Searching crystals of three elements for a given minimum direct gap

The search covers 12 crystals of three elements. Goal: a minimum direct gap of 1.5 eV, within 0.2 eV. Each candidate is run separately with r2SCAN0 in VASP. Before these calculations, all structures had been relaxed with PBEsol. For all candidates, the mean atomic mass is available beforehand:

| candidate | mean atomic mass (u) |
|---|---|
| LuNbO4 (P-4m2) | 55.31 |
| BaMgF4 (R-3m) | 39.60 |
| SiGeO4 (I4_1md) | 27.45 |
| MgTiSe3 (R-3) | 61.82 |
| CdPbS2 (R-3m) | 95.93 |
| SnPbO3 (cubic perovskite) | 74.78 |
| PbTiO3 (cubic perovskite) | 60.61 |
| TiSnO4 (F-43m) | 38.43 |
| YScN2 (P4/mmm) | 40.47 |
| CdHg4S5 (R3m) | 107.51 |
| AlGa2As3 (P-4m2) | 65.20 |
| Zn2TeS (P3m1) | 72.60 |

In earlier results on crystals of three elements, mean atomic masses and minimum direct gaps mostly move in opposite directions: a higher mean atomic mass, a smaller minimum direct gap. That guides the choice. A first run on YScN2 returns a minimum direct gap of 1.9 eV. The last result is above the target, so the search moves to a higher mean atomic mass. LuNbO4, with 55.31 u, gives 4.5 eV. Against the tendency, LuNbO4 landed further from the target. Clearly mean atomic mass alone does not decide. To bring the value down, the next candidate has a higher mean atomic mass: SnPbO3 (74.78 u). It returns 5.7 eV. Mean atomic mass pointed one way, but the result for SnPbO3 went the other. The rule of thumb has limits. To bring the value down, the next candidate has a higher mean atomic mass: CdHg4S5 (107.51 u). It returns 1.5 eV. Done in four runs: this crystal is the one that was looked for.